### A target work function among sheets that contain zirconium

Which of 11 sheets that contain zirconium has a work function of 5.50 eV, within 0.07 eV, is determined by calculating the work function for one candidate at a time with LDA in CP2K 2026.2.

The mean nearest-neighbour distance of each candidate is known from earlier calculations and is listed below.

```
candidate                   form  mean nearest-neighbour distance (Å)
ZrMoS4                  2 layers                                2.425
Zr2Se3S             single layer                                2.587
ZrTiSn2S8           single layer                                2.442
ZrCl        parallel, Cl over Zr                                2.585
ZrSnSe3S            single layer                                2.595
ZrTiSe4                 2 layers                                2.554
ZrTeSe                  2 layers                                2.723
ZrTe5               single layer                                2.885
ZrTiP2Br2           single layer                                2.474
ZrTiSb2Br2          single layer                                2.668
ZrSnSe2S2           single layer                                2.586
```

For sheets that contain zirconium, earlier results indicate that the work function is mostly smaller where the mean nearest-neighbour distance is larger. Candidates are chosen accordingly.

Calculation of the first candidate, ZrSnSe2S2, yields 6.31 eV. With the result too high, ZrTeSe is calculated next, as its mean nearest-neighbour distance of 2.723 Å is larger. The value obtained is 5.21 eV. By linear estimate, the target corresponds to a mean nearest-neighbour distance of about 2.687 Å. The next candidate is therefore ZrTiSb2Br2, whose mean nearest-neighbour distance is 2.668 Å. It gives 4.92 eV. The result for ZrTiSb2Br2 moved away from the target, against the rule of thumb, so the mean nearest-neighbour distance is not all that counts. The search is continued. As the last value lies below the target, Zr2Se3S, with a smaller mean nearest-neighbour distance of 2.587 Å, follows. It yields 5.45 eV. This is the crystal that was looked for. The search is concluded after four runs.